The task is to find the strain along [1-100] under uniaxial stress at which the volume per atom of Sb2Te3 (R-3m) reaches 33.100 Å³, within 0.020 Å³. Each run is an r2SCAN+rVV10 calculation in VASP. The set of permitted settings is limited to -1.6, -0.8, 0, +0.8 and +1.6 %.

A first calculation at −1.6 % gives 32.760 Å³. The current value is too low. Since stretching a crystal usually gives it more volume, the next run uses −0.8 %, which gives 32.847 Å³. A straight line through the last two runs reaches the target at about +1.53 %. The nearest available setting is +1.6 %, which gives 33.096 Å³. With 33.096 Å³ at +1.6 %, the target of 33.100 Å³ is met after three runs.